At which share of Se replaced by Te does the density of ZnCdSe2 (R3m) come to 5.794 g/cm³, within 0.010 g/cm³? We answered this with PBEsol calculations in VASP. Only 0, 25, 50, 75 and 100 % are available as settings for the runs.

We started at 75 %. This gives 5.746 g/cm³.

The value is too low, and one run does not show which way to go. A run at 100 % gives 5.791 g/cm³. The search ends at 100 %, which gives 5.791 g/cm³. This took two runs.